Searching crystals of space group I-4m2 for a target band gap

The question is which of 10 crystals of space group I-4m2 has a band gap of 1.03 eV, within 0.06 eV. The band gap is calculated with LDA in SIESTA, one candidate at a time. The calculations rest on structures relaxed earlier with PBE.

For all candidates, the mean atomic mass is available beforehand:

```
candidate   mean atomic mass (u)
GeBi2Te2S2                115.70
ZrTiSi2O8                  26.94
Sc2GaInN4                  41.31
SnAs2Te2S2                 83.98
Si6SnC7                    26.52
GaIn2N3                    56.90
GaIn2As3                   87.35
GaIn2P3                    65.38
GaIn2Sb3                  110.77
HfSi2GeO8                  36.27
```

The choice is guided by earlier results for crystals of space group I-4m2: in these, a higher mean atomic mass mostly comes with a smaller band gap.

The first candidate is ZrTiSi2O8, with a band gap of 2.37 eV.

Since the result exceeds the target, the next choice is SnAs2Te2S2, whose mean atomic mass of 83.98 u is higher. It yields 0.00 eV.

A straight line through the last two results puts the target at a mean atomic mass of about 59.19 u. Of the remaining candidates, GaIn2N3 comes nearest with 56.90 u and gives 0.00 eV.

The value is too low, which points to a lower mean atomic mass. The next candidate, HfSi2GeO8 at 36.27 u, gives 1.05 eV.

This is the crystal sought, and the search ends.